**Reaching a set mean nearest-neighbour distance in MgCdS2 (R-3m) by changing the strain along [11-20] under uniaxial stress**

For MgCdS2 (R-3m), which strain along [11-20] under uniaxial stress brings the mean nearest-neighbour distance to 2.6511 Å, within 0.0010 Å? We calculate it with SevenNet-l3i5, using SevenNet 0.13.0. The settings we can actually compute are -2.4, -1.6, -0.8 and 0 %, and no others.

The first run, at -0.8 %, gives 2.6591 Å. The current value is too high, and stretching a crystal usually moves its atoms apart. So the next run uses -1.6 %. The result is 2.6511 Å. That is inside the tolerance. No further runs are needed.